Biaxial strain in the (001) plane required for a chosen density in ZrHfNbN3 (Imm2)

We looked for the biaxial strain in the (001) plane that brings the density of ZrHfNbN3 (Imm2) to 9.870 g/cm³ (tolerance 0.010 g/cm³), calculating with PET-OMAD-S in UPET 0.3.1. We can carry out calculations at -0.8, 0, +0.8 and +1.6 %, and at no other settings.

A first calculation at 0 % yields 9.973 g/cm³. So far the result is too high, and stretching a crystal usually lowers its density. That points to +1.6 %, which gives 9.785 g/cm³.

The last two points, joined by a straight line, meet the target at about +0.88 %. We used +0.8 %, the nearest setting, which gives 9.876 g/cm³. That falls within the tolerance, which ends the search after three runs.